### Biaxial strain in the (001) plane as a control on the strain normal to the plane of GeO2 (rutile)

We want the strain normal to the plane of GeO2 (rutile) at 0.7 %, within 0.1 %. Calculations with AM05 in SIESTA tell us which biaxial strain in the (001) plane achieves this. The answer has to come from a fixed set of settings, because runs are possible only at -1, -0.5, +0.5 and +1 %.

Our first setting is +1 %. It gives -0.6 %.

The last value is too low, and a crystal that is stretched in a plane usually gets thinner across it. So we step to -0.5 %, where the calculation returns 0.3 %.

We fit a straight line to the last two runs and read off about -1.17 %. The run at -1 %, nearest to that, gives 0.6 %.

We are now within the tolerance, so no further run is needed. The search takes three runs in total.